### Tuning the effective hole mass of ZrPtSe2S2 (single layer) through the strain along a shortest lattice vector under uniaxial stress

Using VASP and r2SCAN, we look for the strain along a shortest lattice vector under uniaxial stress at which the calculated effective hole mass of ZrPtSe2S2 (single layer) equals 0.62 mₑ, allowing a deviation of 0.01 mₑ. The calculations in this exercise can only be run at the following settings: 0, +1.5, +3 and +4.5 %.

The first calculation, at 0 %, yields 0.72 mₑ. Since the first run already sat at an end of the range and came out too high, the search can only move the other way. +1.5 % gives 0.66 mₑ. Fitting a straight line through the last two runs, we expect the target at about +2.5 %, so the next run is at +3 %, the nearest possible setting. It gives 0.62 mₑ. Since the value now falls within the tolerance, no further runs are needed, and the search finishes after three runs.